This part asks at which biaxial strain in the (0001) plane the mean nearest-neighbour distance of Sb (R-3m) comes to 2.922 Å, with a tolerance of 0.002 Å. To answer this, calculations were run with MACE-MPA-0 in MACE. No settings other than -1, 0, +1 and +2 % can be used in the calculations.

The value at +2 %, the first setting tried, is 2.955 Å. At this stage the value is too high. Since stretching a crystal usually moves its atoms apart, the search moved to 0 %, and the calculation there gave 2.933 Å. Following a straight line through the last two points, the target should be reached at about -1.0 %. At -1 %, the closest setting available, the result is 2.923 Å. This meets the target of 2.922 Å within the tolerance, and the search ends.